Which of the crystals of space group R3 has the wanted density

The task is to find, among 10 crystals of space group R3, a crystal with a density of 8.448 g/cm³, within 0.200 g/cm³. We calculate the density for one candidate after another, with PBEsol in VASP 6.6.1. Each candidate comes with a known mean atomic mass, listed here.

| candidate | mean atomic mass (u) |
|---|---|
| TiCo2PbO6 | 47 |
| In2FeRuO6 | 48 |
| Co3WSi4 | 59 |
| MgTiAs2S6 | 41 |
| Cd3Au9Sn2Pb | 170 |
| MgCu2WO6 | 43 |
| LiHgAs3O6 | 48 |
| Hf2ZnCuO6 | 58 |
| Li7TaO6 | 23 |
| Li2IrMoO6 | 40 |

The choice is guided by what earlier results show for crystals of space group R3. Within this group, a higher mean atomic mass mostly comes with a higher density.

Our starting candidate is TiCo2PbO6. Its density turns out to be 7.380 g/cm³. We are below the target, and a crystal with a higher mean atomic mass comes next: Hf2ZnCuO6, at 58 u. Its result is 8.546 g/cm³. That matches the target of 8.448 g/cm³, so this is the crystal we wanted, and the search is complete after two runs.